Using GPAW with PBEsol+D3(BJ), a series of runs for AlP (zinc blende) was made to locate the biaxial strain in the (001) plane that gives a volume per atom of 19.8 Å³ to within 0.1 Å³. Only the settings -1.2, 0, +1.2 and +2.4 % were accessible in the calculations.

At +1.2 %, the initial value is 20.3 Å³. Because stretching a crystal usually gives it more volume, a result that is too high points to -1.2 % as the next setting. That run gives 19.8 Å³. This lies within the tolerance, so the search ends here.